# Solving for the biaxial strain in the (100) plane at which ZrO2 (Pca2_1) reaches a target volume per atom

At which biaxial strain in the (100) plane does the volume per atom of ZrO2 (Pca2_1) come to 12.069 Å³, within 0.020 Å³? We answer this with PBE calculations in VASP 6.6.1. We can run the calculation at 0, +1, +2 and +3 %, and at no other setting.

We start at 0 %. The result is 11.612 Å³. The value so far is too low. We know that stretching a crystal usually gives it more volume. The next setting is therefore +1 %. It gives 11.766 Å³. The linear estimate from the last two runs is about +3.0 %. We run the nearest setting, +3 %. The result is 12.076 Å³. This matches the target of 12.069 Å³ within the tolerance. The search ends after three runs.